The question is this. At which biaxial strain in the (110) plane does the minimum direct gap of Y2O3 (P-42_1c) reach 3.368 eV, within 0.004 eV? We answer it with calculations using PBEsol in VASP. Runs can only be made at 0, +0.8, +1.6 and +2.4 %.

The first run, at 0 %, gives 3.456 eV. The first setting tried was the outermost one available. The value it produced was too high. Only one direction is left open. The next run uses +0.8 % and returns 3.430 eV. The last two runs define a straight line. It meets the target at about +2.71 %, so we take the nearest setting, +2.4 %. The result is 3.370 eV. That value is near enough to the target, so we stop after three runs.